## Choice of strain along [100] under uniaxial stress for a target volume per atom of Ag12Sn3Sb (Pmm2)

For Ag12Sn3Sb (Pmm2), the strain along [100] under uniaxial stress giving a volume per atom of 18.93 Å³ (within 0.01 Å³) is determined by r2SCAN calculations in VASP 6.6.1. Runs can be made at -4.5, -3, -1.5 and 0 % and at no other settings.

Starting at 0 %, the result is 18.99 Å³. The result so far is too high. The search continues on the side indicated by the fact that stretching a crystal usually gives it more volume, with -3 % giving 18.87 Å³. A straight line through the last two runs reaches the target at about -1.5 %. The nearest available setting, -1.5 %, gives 18.92 Å³. The result meets the target of 18.93 Å³ within tolerance, so the search stops here, after three runs.